## Screening crystals that contain niobium for a target maximum zone-centre phonon frequency without LO shift

Which of 10 crystals that contain niobium has a maximum zone-centre phonon frequency without LO shift of 619.4 cm⁻¹ within 20.0 cm⁻¹? Maximum zone-centre phonon frequency without LO shift is calculated one candidate at a time with PET-OMat-S in UPET.

Known bulk moduli of the candidates, taken from earlier calculations, are listed below.

```
candidate         bulk modulus (GPa)
TaNbCo6 (P4/mmm)               212.4
Nb3Co7W3 (R3m)                 224.6
Nb4Sn3 (I4/mmm)                132.2
Ta3NbN4 (Pmm2)                 337.0
NbMo5N6 (P-3m1)                334.6
Nb2Cu3 (P4/nmm)                150.4
Zr4NbN5 (Immm)                 249.2
TiNbVN3 (P3m1)                 272.7
Nb3Co6CuW3 (Cm)                219.2
Ta2NbC3 (Immm)                 306.7
```

In earlier results for crystals that contain niobium, bulk moduli and maximum zone-centre phonon frequencies without LO shift mostly rise together: a higher bulk modulus usually means a higher maximum zone-centre phonon frequency without LO shift. This guides the choice.

The first candidate, TiNbVN3, gives 567.5 cm⁻¹. Since the result falls short, the next pick has a higher bulk modulus: Ta2NbC3 at 306.7 GPa, yielding 608.8 cm⁻¹. Close enough to 619.4 cm⁻¹, so this is the crystal sought.